Screening crystals that contain zirconium by their mean nearest-neighbour distance

Suppose we want a crystal with a mean nearest-neighbour distance of 2.71 Å, give or take 0.02 Å, among 16 crystals that contain zirconium. We calculate the mean nearest-neighbour distance of the candidates one by one with PET-OMAD-S, using UPET 0.3.1. The table below gives the known mean atomic mass of each candidate.

| candidate | mean atomic mass (u) |
|---|---|
| Zr2TeN (Pmm2) | 81.0 |
| ZrAs (rock salt) | 83.1 |
| ZrHfSi2 (Pmc2_1) | 81.5 |
| ZrNbPb2O6 (P4/mmm) | 69.5 |
| ZrTiV2Si8 (C222) | 38.8 |
| La2Zr2O7 (Fd-3m) | 52.0 |
| ZrTi2 (I4/mmm) | 62.3 |
| KLaZrTiO6 (F-43m) | 41.3 |
| ZrTiS4 (I-4m2) | 44.6 |
| ZrTaV2Ge2 (P4mm) | 86.6 |
| ZrTiTa2W2 (Pmma) | 144.8 |
| ZrSiSe (P4/nmm) | 66.1 |
| ZrTi2TaSi4Ge4 (C222) | 64.2 |
| Zr7HfC2N6 (Pm) | 57.8 |
| Zr2Ta3Si2C3 (R3m) | 81.8 |
| ZrHf3Si8 (Cm) | 70.9 |

Among crystals that contain zirconium, earlier results show that the mean nearest-neighbour distance is mostly larger when the mean atomic mass is higher. This guided which candidate we tried.

1. Our first choice is ZrHf3Si8, with a calculated mean nearest-neighbour distance of 2.56 Å.
2. That lies below the target, so we move to ZrAs, which has a higher mean atomic mass of 83.1 u. The calculation gives 2.70 Å.

With this result the crystal meets the requirement, and the search stops.